Finding a crystal with the wanted ionisation energy among films that contain oxygen

Among 13 films that contain oxygen, I wanted one with an ionisation energy of 7.428 eV, to within 0.100 eV. The ionisation energy was calculated with r2SCAN+D3(BJ) in the unnamed plane-wave code for one candidate at a time. The band gap of each candidate is already known from earlier calculations, and I list it in the table below.

| candidate | crystal structure | film | band gap (eV) |
|---|---|---|---|
| ScAlO3(11-20) | R3c | 10.2 Å | 4.482 |
| Zn2SiO4(010) | Pbam | 14.0 Å | 2.610 |
| SrO2(100) | Cmcm | 7.7 Å | 2.959 |
| Mg2V2O7(110) | C2/m | 15.1 Å | 3.046 |
| Ag2CO3(001) | P2_1/m | 4.9 Å | 1.769 |
| Si6Sb2N4O3(010) | – | 8 Å, Sb at the surface | 1.733 |
| BeO(101) | P4_2/mnm | 7.0 Å | 6.164 |
| Li2VO2F(110) | C2/m | 7.9 Å | 0.645 |
| ScInCu2O4(11-20) | P-3m1 | 8.1 Å | 0.750 |
| Si6P2N4O3(010) | – | 8 Å, P at the surface | 1.940 |
| CdSO4(100) | Pmn2_1 | 13.0 Å | 3.635 |
| ZnO(100) | P4_2/mnm | 8.3 Å | 1.544 |
| BaBiClO2(100) | Cmcm | 11.6 Å | 2.294 |

Earlier results for films that contain oxygen show that those with a larger band gap mostly have a higher ionisation energy. I used this to guide the choice. The search starts at Zn2SiO4(010), whose ionisation energy is 5.767 eV. Too low. I moved to ScAlO3(11-20), whose band gap is larger at 4.482 eV, and got 6.931 eV. That is too low, so next is a crystal with a larger band gap: BeO(101), with 6.164 eV. It gives 7.492 eV. This is the crystal I was looking for, so the search ends here.